# Picking one of the crystals of space group P-3m1 by its volume per atom

There are 12 crystals of space group P-3m1 to choose from. The target is a volume per atom of 18.3 Å³, with a tolerance of 0.5 Å³. The candidates are calculated one after another with PBEsol in Quantum ESPRESSO. The mean atomic mass does not need to be calculated. The table lists it for every candidate.

```
candidate   mean atomic mass (u)
HfWC2                       96.6
Sc5RuN6                     34.2
Si3Ge                       39.2
Al3GaCu4O8                  33.3
ScGaN2                      35.7
Cs2TiF6                     47.5
Zr4Al2CN                    55.6
Pd2Pb3                     166.9
Sr2CaO3                     43.9
V2Ge2Te5                    98.3
Sc3Rh2Ru                    73.6
LaYSc2O6                    41.4
```

Among crystals of space group P-3m1, a higher mean atomic mass mostly goes with a larger volume per atom. This is known from earlier results. It helps us choose the next candidate.

For the first run, I chose V2Ge2Te5. Its calculated volume per atom is 24.8 Å³.

This result is too high. So the next candidate should have a lower mean atomic mass. I chose Cs2TiF6, with a mean atomic mass of 47.5 u. It gives 18.2 Å³.

The result lies within the tolerance. This crystal is the answer, found after two runs.